Using PBE+D3(BJ) in VASP, we look for the strain along [100] under uniaxial stress that brings the volume per atom of AlBAs2 (P-4m2) to 18.101 Å³, within 0.009 Å³. Now, runs can be done at -0.5, 0, +0.5 and +1 %, but not at any other setting.

First we try 0 %. That gives 17.980 Å³. What we have so far is too low. Physics helps here: stretching a crystal usually gives it more volume. Following that, the next setting is +0.5 %, and it gives 18.039 Å³. From the last two runs, a straight line suggests about +1.03 %. So +1 % is next, being the nearest we have, and it comes out at 18.098 Å³. So we have hit the target of 18.101 Å³ within the tolerance, and it took three runs in total.